# Among crystals that contain silicon, a crystal with the right volume per atom

The task is to pick out, among 8 crystals that contain silicon, one with a volume per atom of 14.1 Å³, within 0.5 Å³. Each candidate is calculated in turn with AM05 in VASP 6.6.1. The following table gives the known mean atomic mass for every candidate.

```
candidate  structure  mean atomic mass (u)
SiO2          P6_422                 20.03
LaRuSi3         I4mm                 64.85
SiC        rock salt                 20.05
SrAlSi         P-6m2                 47.56
BaSi            Cmcm                 82.71
TiSi2           Fddd                 34.68
SrAuSi3         I4mm                 73.77
FeSi2         P4/mmm                 37.34
```

For crystals that contain silicon, previous calculations show that those with a higher mean atomic mass usually also have a larger volume per atom, and the search makes use of this trend.

For BaSi, the first crystal tried, the result is 30.7 Å³. That is too high, so the next candidate should have a lower mean atomic mass: TiSi2, with 34.68 u. It gives 13.7 Å³. This is within the tolerance of the target value, so this crystal is the answer.